We want the share of Ga replaced by Al at which Ga3InP4 (Cm) has a maximum zone-centre vibration frequency of 416.4 cm⁻¹, with a tolerance of 1.0 cm⁻¹. Each run is a PBE calculation in VASP 6.6.1. For this question, the set of allowed settings is fixed: 0, 33.3, 66.7 and 100 %.

Run 1 is at 33.3 % and gives 413.4 cm⁻¹. Too low. A single run does not say which way to change the setting, so the next run is at 66.7 %. It gives 415.8 cm⁻¹. No further runs are needed, because this value is within the tolerance. In total, the search took two runs.